Thickness of a film with (11-20) faces required for a target mean nearest-neighbour distance in La3ScGe3 (P-6m2)

Task: find the thickness of a film with (11-20) faces at which the mean nearest-neighbour distance of La3ScGe3 (P-6m2) reaches 2.852 Å, within 0.002 Å. Calculations with PBE in the unnamed plane-wave code answer this. The answer must come from runs at 4.7, 7, 9.4 and 11.7 Å, since these are the only settings that can be computed.

A first calculation at 7 Å yields 2.863 Å. This is too high, and one run does not show which direction lowers it. A second run at 4.7 Å gives 2.851 Å. This meets the target: 4.7 Å gives 2.851 Å, after two runs.